The task is to find the biaxial strain in the (010) plane at which TiPtSi (Pnma) has a maximum zone-centre phonon frequency without LO shift of 442 cm⁻¹, within 2 cm⁻¹. I use PET-MAD-S 1.6 in UPET 0.3.1 for the calculations. Runs are available at -2, -1, 0, +1 and +2 % and at no other setting.

I start at +1 % and get 419 cm⁻¹. I am below the target and do not yet know in which direction to go. At -1 % I get 442 cm⁻¹. This is within the tolerance of the target, so I stop here after two runs.